Which biaxial strain in the (11-20) plane gives Mg4Cd3Se3S4 (R3m) an in-plane stress of -2.0 GPa, to within 0.2 GPa? We find out by calculating with PET-OMat-S in UPET. We can only run calculations at -2.4, -1.2, +1.2 and +2.4 %, so those are the settings we have to work with.

The first run, at +2.4 %, gives 1.9 GPa. Right now we are too high. Here the physics helps: more stretching needs more tensile stress. That points us to -1.2 %, which gives -0.9 GPa. Fitting a straight line to the last two results, we land at roughly -2.6 %. The closest setting is -2.4 %, and there we get -1.9 GPa. We are within the tolerance now, so we can stop. In total it takes three runs.